### Searching crystals that contain hafnium for a target mean nearest-neighbour distance

Here the question is which of 13 crystals that contain hafnium gives a mean nearest-neighbour distance of 2.245 Å. A deviation of 0.030 Å is allowed. The mean nearest-neighbour distance is calculated candidate by candidate, using vdW-DF-cx in SIESTA. No calculation is needed for the mean atomic mass. It is known for every candidate, as listed.

\begin{tabular}{lrr}
\hline
candidate & structure & mean atomic mass (u) \\
\hline
HfTi2MoN4 & P3m1 & 53.28 \\
LiHfAlPd & F-43m & 79.71 \\
HfTi2MoSi4 & Pmm2 & 60.31 \\
HfV2CN2 & P3m1 & 53.40 \\
Hf3Se2S4 & P3m1 & 91.29 \\
ZrHfSe2O2 & Pmm2 & 76.61 \\
HfSi2O6 & C222 & 36.74 \\
HfNiGe & half-Heusler & 103.27 \\
CaHfN2 & P4/nmm & 61.65 \\
HfTaSi2Ge2 & C2 & 93.48 \\
HfSiC2 & P3m1 & 57.65 \\
HfTi3O8 & P-4m2 & 37.51 \\
Hf5TaN6 & P2/m & 96.45 \\
\hline
\end{tabular}

Earlier results for crystals that contain hafnium show a trend. Those with a higher mean atomic mass mostly have a larger mean nearest-neighbour distance. This guides the choice. HfV2CN2 is calculated first. The result is 2.108 Å. The value falls short. So the search moves to a higher mean atomic mass. Next is CaHfN2, with 61.65 u. It yields 2.112 Å. The result is below the target. A crystal with a higher mean atomic mass is needed. ZrHfSe2O2 has a mean atomic mass of 76.61 u, and it gives 2.227 Å. This crystal meets the target of 2.245 Å. The search is complete.